Using GPAW 26.7.0 with PBEsol, runs for SrBiNO2 (I4/mcm) at different values of pressure are made until the lattice parameter c comes within 0.006 Å of 8.332 Å. Of all possible settings, only 0, 2.5, 5 and 7.5 GPa can be used in a run.

At 0 GPa, the first calculation returns 8.454 Å. Because pressure usually shortens the lattice parameters, a value that is too high means stepping toward 2.5 GPa. Result: 8.409 Å. Drawing a straight line through the two latest results puts the target at about 6.8 GPa, so 7.5 GPa is used as the nearest available setting. Result: 8.335 Å. Close enough to 8.332 Å. Done after three runs.